The search is for a crystal among 10 crystals that contain magnesium whose longitudinal speed of sound is 5.51 km/s within 0.07 km/s. Calculations with SevenNet-0 in SevenNet 0.13.0 are done for one candidate at a time. For each candidate, volume per atom is already known from earlier calculations and is listed here:

| candidate | structure | volume per atom (Å³) |
|---|---|---|
| MgZn2CdO4 | P3m1 | 13.44 |
| Mg3As2 | P-3m1 | 21.74 |
| NaMgPt4 | P-6 | 16.11 |
| MgZn3Cd2O6 | P31m | 13.82 |
| Mg6TeSe5 | P3m1 | 28.11 |
| MgNiO2 | P3m1 | 9.50 |
| MgZn3CdO5 | Cm | 13.20 |
| MgMnSe2 | Fd-3m | 20.74 |
| Mg3Cd5O8 | Pm | 15.08 |
| MgCd4HgS6 | Cm | 25.88 |

Since earlier results for crystals that contain magnesium show that a lower longitudinal speed of sound is mostly found together with a larger volume per atom, the candidates were chosen accordingly. The search begins with NaMgPt4. Its longitudinal speed of sound comes out as 3.54 km/s. Too low a value is obtained, so the search moves to a smaller volume per atom. MgNiO2, at 9.50 Å³, gives 7.07 km/s. Taking the last two results as a straight line, the target corresponds to a volume per atom of roughly 12.42 Å³. MgZn3CdO5 (13.20 Å³) is the nearest remaining candidate, and 5.63 km/s is obtained for it. A linear estimate from the last two results places the target near a volume per atom of 13.51 Å³. The closest remaining candidate is MgZn2CdO4, at 13.44 Å³, which gives 5.52 km/s. This crystal meets the tolerance and is the one that was looked for.